At what share of Al replaced by Si does AlRu (CsCl type) reach a density of states near the Fermi level of 0.544 states/eV per atom, within 0.030 states/eV per atom? To find out, I run calculations with r2SCAN in VASP 6.6.1. Before these calculations, all structures were relaxed with PBEsol. For reference, the settings that can be run are 0, 25, 50, 75 and 100 %. Values in between cannot be computed directly.

Starting at 100 %, the calculation gives 0.130 states/eV per atom. Only one direction is open now. The first run used the setting at the edge of the range and fell short, so the next run uses 50 %. Its result is 0.358 states/eV per atom. A linear estimate from the last two points puts the target near 9 %. I run at 0 %, the closest setting, and get 0.709 states/eV per atom. A straight line through the last two runs reaches the target at about 24 %. The nearest available setting is 25 %, which gives 0.550 states/eV per atom. This lies within the tolerance of the target, so the search ends here.

For reference, here are all of these runs in the order they were carried out.

```
share replaced (%)  DOS within 0.4 eV of the Fermi level (states/eV per atom)
100                                                                     0.130
50                                                                      0.358
0                                                                       0.709
25                                                                      0.550
```